Calculations with PBEsol in VASP locate the strain along [1-100] under uniaxial stress at which the density of LiTaO3 (R3c) comes to 7.49 g/cm³, accepting a deviation of 0.01 g/cm³. We compute this quantity only at -1, 0, +1 and +2 %.

We start at 0 % and obtain 7.44 g/cm³. The value so far is too low. Since stretching a crystal usually lowers its density, the next run uses -1 %, which gives 7.49 g/cm³. This run satisfies the tolerance and completes the search.